## Adjustment of share of In replaced by Ga to set the mean nearest-neighbour distance of KIn3 (Fm-3m)

Calculations with PBEsol in Quantum ESPRESSO were used to find the share of In replaced by Ga giving KIn3 (Fm-3m) a mean nearest-neighbour distance of 3.2859 Å, within 0.0100 Å. Only the settings 0, 33.3, 66.7 and 100 % were available for the runs.

At 100 %, the first run gave 3.0220 Å. With the first run already at the end of the available settings and its result too low, only one side was left to search. The run at 66.7 % followed and gave 3.1156 Å. The last two runs, joined by a straight line, met the target near 6 %. The next run used 0 %, as near as was available, and gave 3.2922 Å. The result fell within the tolerance, and no further runs were needed.

All runs described above are listed below in the order in which they were made.

| share replaced (%) | mean nearest-neighbour distance (Å) |
|---|---|
| 100 | 3.0220 |
| 66.7 | 3.1156 |
| 0 | 3.2922 |